**Tuning the volume per atom of In2Ag2Au (Aea2) through the pressure**

The target for In2Ag2Au (Aea2) is a volume per atom of 19.74 Å³, within 0.08 Å³. The setting to find is the pressure, and PBEsol calculations in VASP are used for it. The available settings are 0, 2, 4 and 8 GPa, and no others.

Run one is at 0 GPa and yields 20.59 Å³.

The value so far is too high. Since pressure lowers the volume per atom, the next setting to try is 4 GPa. It gives 19.69 Å³. Good enough. The search is finished.